This part of the data set looks for a crystal among 11 films that contain aluminium whose electron affinity is 4.8 eV, to within 0.1 eV. Candidates are calculated one after the other with RPBE in VASP 6.6.1. The crystal structures used here had already been relaxed with PBEsol before these calculations were run. The following table lists the candidates together with their band gap, which earlier calculations had already provided.

| candidate | crystal structure | film | band gap (eV) |
|---|---|---|---|
| TaAlO4(010) | C2/c | 15.0 Å | 3.133 |
| Al3Ga2Sb5(100) | C2 | 19.4 Å | 0.559 |
| Al2AsP(11-20) | R3m | 11.8 Å | 1.119 |
| AlCuO2(11-20) | P6_3/mmc | 7.1 Å | 1.577 |
| Al2InAsP2(11-20) | P3m1 | 6.0 Å | 0.533 |
| AlBSbAs(11-20) | R3m | 7.7 Å | 0.597 |
| Al4SiO8(001) | C2/m | 14.8 Å | 2.711 |
| Al5As2P3(100) | Imm2 | 7.9 Å | 1.349 |
| ScAlN2(10-10) | R-3m | 3.5 Å | 1.681 |
| AlN(10-10) | wurtzite | 16.2 Å | 2.762 |
| AlIn2P2N(11-20) | P3m1 | 7.7 Å | 1.009 |

In earlier results for films that contain aluminium, a smaller electron affinity mostly appears together with a larger band gap, and the search used this relation to decide which candidates to calculate.

The search begins with AlIn2P2N(11-20), and the calculation gives 4.2 eV. The value falls short, so Al2InAsP2(11-20) is calculated next, as its band gap of 0.533 eV is smaller. This gives 4.8 eV. This crystal is the one that was looked for, and the search stopped here.